Picking one crystal from crystals of three elements by its band gap

This search goes through 11 crystals of three elements, one at a time, until one shows a band gap of 1.248 eV within 0.070 eV. Method: LDA in SIESTA. Known mean nearest-neighbour distance of the candidates, taken from earlier calculations:

```
candidate  structure  mean nearest-neighbour distance (Å)
Na3InSe2        Pmmm                                 2.74
ZrSi3C4         P3m1                                 1.92
AlGa3P4           Cm                                 2.35
CaCuSe2       P4/mmm                                 2.56
TaCo6W         P-6m2                                 2.44
Sc2InN3       I4/mmm                                 2.20
SnPbO2          Pbcm                                 2.18
AlAgS2          P3m1                                 2.39
AlRu2Mo      Heusler                                 2.61
NaLi3H4         Pmmm                                 2.01
HfPtTe4         P2/m                                 2.75
```

In crystals of three elements, mean nearest-neighbour distance is a useful guide, since earlier results mostly pair a larger mean nearest-neighbour distance with a smaller band gap. A first calculation for TaCo6W gives 0.000 eV. To raise the result, the next crystal has a smaller mean nearest-neighbour distance: NaLi3H4, at 2.01 Å. Its calculation gives 3.016 eV. The last two results give a linear estimate of about 2.26 Å for the mean nearest-neighbour distance. Among the remaining crystals Sc2InN3 is closest, at 2.20 Å. It gives 0.377 eV. A straight line through the last two results puts the target at a mean nearest-neighbour distance of about 2.14 Å. Of those left, SnPbO2 comes nearest (2.18 Å) and gives 1.233 eV. This is the crystal sought, and the search ends.